Using UPET 0.3.1 with PET-OMat-S, runs at several values of the pressure are made until the volume per atom of Ti3GeC2 (P6_3/mmc) is within 0.02 Å³ of 12.21 Å³. Runs are available only at the following settings: 0, 1.5, 3 and 4.5 GPa.

The first calculation is done at 0 GPa and comes out at 12.41 Å³. So far the result is too high. It is known that pressure lowers the volume per atom, which points the search toward 1.5 GPa. That run gives 12.30 Å³. A straight line through the last two runs reaches the target at about 2.7 GPa. The nearest available setting is 3 GPa, which gives 12.20 Å³. This result is close enough to the target of 12.21 Å³, and the search stops after three runs.